At which strain along [001] under uniaxial stress does the mean nearest-neighbour distance of Mo (bcc) reach 2.729 Å, within 0.001 Å? Calculations with PET-MAD-S 1.6 in UPET 0.3.1 answer this. Only the values -2.4, -1.2, 0, +1.2 and +2.4 % can be sampled in the calculations.

At +1.2 %, the first run gives 2.744 Å. The value is too high at this point. We moved to 0 %, since stretching a crystal usually moves its atoms apart. The new value is 2.739 Å. The last two runs, joined by a straight line, point to about -2.4 %. At -2.4 %, the nearest available setting, the result is 2.728 Å. This is within the tolerance of the target. The search ends here.